## Selecting one of the crystals that contain zirconium by its Young's modulus

A Young's modulus of 281 GPa, within 10 GPa, is sought among 10 crystals that contain zirconium. Candidates are calculated one after another with LDA in VASP.

Earlier calculations give the volume per atom of each candidate. The table below lists them.

| candidate | volume per atom (Å³) |
|---|---|
| PbZrO3 (cubic perovskite) | 13.927 |
| ZrC (zinc blende) | 15.805 |
| ZrHfSiGeO8 (I-4m2) | 10.993 |
| ZrC (rock salt) | 12.553 |
| MgZrAlIr (F-43m) | 16.037 |
| ZrMoCN (P3m1) | 10.733 |
| Zr2TeSO2 (P2_1) | 16.378 |
| SrZr2PbO6 (Pmm2) | 13.984 |
| Mg2ZrSnO6 (P4/mmm) | 12.829 |
| MgZrTlIr (F-43m) | 17.614 |

For crystals that contain zirconium, earlier results link a larger volume per atom with a lower Young's modulus in most cases. The choice of the next candidate followed this rule.

The first calculation, for ZrC (zinc blende), gives 99 GPa. The result is too low. The next crystal, ZrC (rock salt), has a smaller volume per atom of 12.553 Å³. It yields 428 GPa. By a linear estimate, the target lies at a volume per atom of about 14.006 Å³. The nearest candidate left is SrZr2PbO6 (13.984 Å³). It gives 166 GPa. A straight line through the two latest results points to a volume per atom near 13.356 Å³. Mg2ZrSnO6 has a volume per atom of 12.829 Å³, the closest among those left. The result is 196 GPa. Of the values computed in four runs, the one for Mg2ZrSnO6 (196 GPa) came closest. By those results and the search rule, the wanted crystal should have a volume per atom between 12.553 Å³ and 12.829 Å³. No untried candidate falls there, so the search ends without a result.